## On the biaxial strain in its plane needed for a given maximum zone-centre phonon frequency without LO shift in WPCl (single layer)

At which biaxial strain in its plane does the maximum zone-centre phonon frequency without LO shift of WPCl (single layer) reach 347.09 cm⁻¹, within 2.00 cm⁻¹? Calculations with PBE in SIESTA 5.4.2 answer this. Runs could be performed at 0, +1, +2 and +4 % and at no other settings.

To begin with, a run at +2 % gives 366.12 cm⁻¹. With the result too high and no direction yet known, a second run is made at +1 %, giving 374.77 cm⁻¹. Drawing a straight line through the last two results puts the target near +4.2 %, so the next run is at +4 %, the closest setting available. It gives 346.55 cm⁻¹. The result falls within the tolerance, which concluded the search.